The pressure at which CoGe (P2_13) reaches the wanted density

In this part we want to find the pressure at which the density of CoGe (P2_13) reaches 9.38 g/cm³, within 0.02 g/cm³. To answer this we ran calculations with PBEsol in Quantum ESPRESSO. Our choice was restricted to the settings we could actually run, which were 0, 2, 4, 6 and 8 GPa.

The run at 8 GPa comes out at 9.54 g/cm³. So far the value is too high. We know that pressure raises the density, so the next step was 4 GPa, which gave 9.37 g/cm³.

This is close enough to 9.38 g/cm³, and we are done after two runs. Interpolated from our runs, the setting for exactly 9.38 g/cm³ is about 4.24 GPa.